This search aims to identify, among 11 crystals of three elements, one whose formation energy equals -0.37 eV/atom within 0.08 eV/atom. The formation energy of each candidate is computed individually with r2SCAN in GPAW 26.7.0. Values of mean atomic mass, already available for each candidate, are as follows.

| candidate | structure | mean atomic mass (u) |
|---|---|---|
| Ge3SnO8 | P2 | 38.72 |
| CrHO2 | Pmn2_1 | 21.25 |
| LuPtSn | P-62m | 162.92 |
| WMoO4 | Cmmm | 57.30 |
| Nb6InSn | Pm-3 | 98.87 |
| Sn3TeSe2 | P2/m | 106.95 |
| LiZnAs | half-Heusler | 49.08 |
| SrSn2Sb2 | P-3m1 | 113.71 |
| TiVN2 | R-3m | 31.71 |
| NbCo2Ru | P4/mmm | 77.96 |
| Mg5ZnO6 | C2/m | 23.57 |

Earlier results show a trend for crystals of three elements: those with a higher mean atomic mass mostly have a higher formation energy. Candidates are chosen with this in mind. Beginning with LiZnAs, the calculation yields a formation energy of -0.62 eV/atom. This is below the target, so a crystal with a higher mean atomic mass is taken next. The choice is WMoO4, whose mean atomic mass is 57.30 u, and it gives -2.04 eV/atom. The result for WMoO4 departs from the expected trend and lies further from the target. This indicates that the mean atomic mass alone does not govern the outcome. The search proceeds nonetheless. As the value is too low, a candidate with a higher mean atomic mass is selected, namely SrSn2Sb2, with 113.71 u. Its result is -0.32 eV/atom. The result matches the target of -0.37 eV/atom within the tolerance, so this crystal is the one sought, found after three runs.